The question addressed by these PBE calculations in VASP 6.6.1 is at which thickness of a film with (11-20) faces the surface energy of HgSnCO (R3m) equals 0.963 J/m², within a tolerance of 0.004 J/m². Only the settings 3.6, 7.2, 10.9 and 14.5 Å were available for the runs.

We start at 3.6 Å, where the calculation yields 0.486 J/m². The opening run sat at one end of the available settings, and the value it produced was too low. The remaining candidates all lie on one side, so 10.9 Å comes next. Its result is 0.964 J/m². The result lies within the tolerance, and the search is complete after two runs.